Among 17 crystals of four elements, we look for one whose minimum optical phonon frequency equals 126.77 cm⁻¹ within 4.00 cm⁻¹. UPET calculates the minimum optical phonon frequency at the PET-OMAD-S level for one candidate at a time. Earlier calculations supply the bulk modulus for every candidate. The table collects these values.

```
candidate,structure,bulk modulus (GPa)
K2TaAsO6,Fm-3m,185.5
MgZn2SeS2,P3m1,63.3
ZrTiWSi6,P2,156.2
Ge6Te2Se3S,Pm,42.4
MgZn2CdS4,R3m,65.2
Zn5Te2SeS2,I-4m2,61.0
Ga6AsPN4,P3m1,120.7
GaInSbN,Pmm2,67.8
TaMo2CN2,P-6m2,337.9
ZrNb3Mo2N6,P3m1,303.0
CdSiAsP,I2_12_12_1,72.4
Sr3Ca3Au2Hg2,Amm2,31.9
ZnCdHgTe3,Imm2,43.0
HfV2CN2,P3m1,274.1
MgZnCdSe3,P3m1,52.1
Mg2HgTe2Se,I-4m2,39.2
SrMg2ZnIn,I4mm,36.7
```

Within crystals of four elements, a higher bulk modulus mostly means a higher minimum optical phonon frequency, as earlier results show. This trend steers the selection.

First, MgZnCdSe3 yields 37.29 cm⁻¹. Too low. The next choice is HfV2CN2, with a higher bulk modulus of 274.1 GPa, and it returns 129.74 cm⁻¹. The target of 126.77 cm⁻¹ is met by HfV2CN2 at 129.74 cm⁻¹. The search takes two runs.